WMoS4 (single layer): the strain along the line at right angles to a shortest lattice vector under uniaxial stress needed for a wanted band gap

Using HSE06@PBE in GPAW, I look for the strain along the line at right angles to a shortest lattice vector under uniaxial stress at which WMoS4 (single layer) reaches a band gap of 2.31 eV, within 0.02 eV. All calculations start from structures relaxed with PBEsol. Available settings: 0, +1.5, +3 and +6 %. Calculations at other settings are not possible.

I start at 0 % and obtain 2.38 eV. My first run used the setting at one end of the range, and its result came out too high. That leaves only settings on one side, so I ran +3 % next, which gives 2.22 eV.

Drawing a straight line through the last two results puts the target near +1.3 %. At +1.5 %, the nearest setting, I obtain 2.31 eV. This result lies within the tolerance of the target, and I stop after three runs.